Searching crystals that contain lead for a chosen refractive index

Goal: among 16 crystals that contain lead, find one whose refractive index is 2.63 within 0.03. Method: PBEsol calculations in VASP, one candidate after another. Each candidate's band gap is known from earlier calculations. The values are:

| candidate | structure | band gap (eV) |
|---|---|---|
| SnPbO3 | R3m | 1.2 |
| Si4PbC5 | I-4 | 1.8 |
| SrW2PbO8 | I-4 | 3.4 |
| NaRePb2O6 | Fm-3m | 1.4 |
| Sr2PbO4 | I4/mmm | 1.4 |
| SrTi2PbO6 | Imm2 | 2.1 |
| BaTi2PbO6 | R3m | 2.3 |
| SrMo2PbO8 | I-4 | 2.9 |
| BaPb3O4 | I4mm | 1.9 |
| BaZr2PbO6 | I4mm | 3.3 |
| PbTiO3 | Amm2 | 1.9 |
| CaHfTiPbO6 | Pm | 2.7 |
| PbZrO3 | R3m | 3.0 |
| MgTi2PbO6 | I4mm | 2.0 |
| PbTiO3 | R3m | 2.1 |
| TiPbSO2 | P4mm | 0.9 |

The choice is guided by earlier results for crystals that contain lead. In these, the crystals with a larger band gap mostly have a lower refractive index.

The first candidate is PbTiO3 (Amm2). Its refractive index comes out as 2.75. To lower the result, we choose a larger band gap. The candidate BaTi2PbO6 (2.3 eV) gives 2.62. The value is within the tolerance. This crystal is therefore the one sought, and the search ends after two runs.